Calculations with SevenNet-l3i5 in SevenNet, performed for one candidate at a time, were used to find which of 11 crystals of space group C222 has a formation energy of -2.39 eV/atom, within 0.10 eV/atom.

Values of the volume per atom from earlier calculations are available for all candidates and are collected in the table below.

| candidate | volume per atom (Å³) |
|---|---|
| Ti2SnO6 | 21.57 |
| HfSi2O6 | 17.22 |
| Sr2Ni3CuAs4 | 18.43 |
| ZnBe2Cl6 | 28.74 |
| HfSi3O8 | 10.07 |
| ZnBe2F6 | 15.41 |
| In3Sb2As | 34.19 |
| AlGaIn4Bi4P2 | 33.30 |
| ZnBe2Br6 | 35.58 |
| ZrHf2TiO8 | 13.72 |
| ZrHfGe2O8 | 12.82 |

In earlier results for crystals of space group C222, those with a larger volume per atom were mostly found to have a higher formation energy, and the candidates were selected accordingly. We began with HfSi2O6, whose formation energy comes out as -2.96 eV/atom. Next, Ti2SnO6 was chosen for its larger volume per atom of 21.57 Å³, since the previous value was too low. It yields -2.45 eV/atom. Since its value matches the target of -2.39 eV/atom within the tolerance, this crystal is the one that was looked for.